Which of 11 crystals that contain niobium has a Young's modulus of 344.5 GPa, within 10.0 GPa? Candidates were calculated one at a time using PET-OMat-S in UPET 0.3.1.

Earlier calculations had given the following values of formation energy for the candidates.

| candidate | formation energy (eV/atom) |
|---|---|
| Sc2Nb2AgAu (P1) | -0.13 |
| Ta4NbC4 (I4/m) | -0.67 |
| Nb6PdPt (P4/mmm) | -0.20 |
| Ta2NbN3 (Pmc2_1) | -1.14 |
| TaNbGa6 (Cmmm) | -0.23 |
| NbW (CsCl type) | -0.01 |
| NbInPt (half-Heusler) | -0.40 |
| Ti7Nb2 (P-6m2) | 0.04 |
| Nb3Si3C5 (Cm) | 0.14 |
| Nb6C5N (P-31m) | -0.56 |
| TaNbC (Pm) | -0.57 |

The candidates were ordered using a trend found in earlier results for crystals that contain niobium: those with a higher formation energy mostly had a lower Young's modulus.

1. The initial candidate, NbInPt, yielded a Young's modulus of 152.8 GPa.
2. With the result too low, the search moved to a lower formation energy: Ta2NbN3 (-1.14 eV/atom), which gave 436.1 GPa.
3. To bring the value down, a higher formation energy was needed. Ta4NbC4, at -0.67 eV/atom, was calculated and returned 405.5 GPa.
4. Too high. The next candidate, Nb6C5N, had a higher formation energy (-0.56 eV/atom) and gave 349.6 GPa.

The result met the target of 344.5 GPa within the tolerance, so this was the crystal being sought.